At what pressure does the volume per atom of AlBiO3 (cubic perovskite) come to 10.326 Å³, within 0.020 Å³? To find out, we ran PBEsol+D3 calculations in SIESTA at several settings. Only the settings 0, 2.5, 5 and 10 GPa are available for runs, so the search is limited to these.

The search begins at 0 GPa, where the value is 10.581 Å³. Our current value is too high. Physics points the way here: pressure lowers the volume per atom. Following that, we moved to 2.5 GPa and obtained 10.453 Å³. Drawing a straight line through the last two results puts the target near 5.0 GPa, so we run at 5 GPa, the closest setting available, and get 10.340 Å³. This lies within the tolerance of the target, so the search ends here, after three runs.